The aim is to find the biaxial strain in the (0001) plane at which the volume per atom of MoN (P6_3/mmc) reaches 9.657 Å³, within 0.020 Å³. This is determined by calculations with r2SCAN in the unnamed code. Only the settings -2.4, -1.6, -0.8 and 0 % can be used for the runs.

The first run, at 0 %, gave 9.987 Å³. As the result is too high and stretching a crystal usually gives it more volume, the search was moved accordingly. With −0.8 %, 9.873 Å³ was obtained. A linear estimate from the last two results places the target near −2.32 %. The closest available setting is −2.4 %, which gave 9.644 Å³. With this result inside the tolerance, the search was concluded after three runs.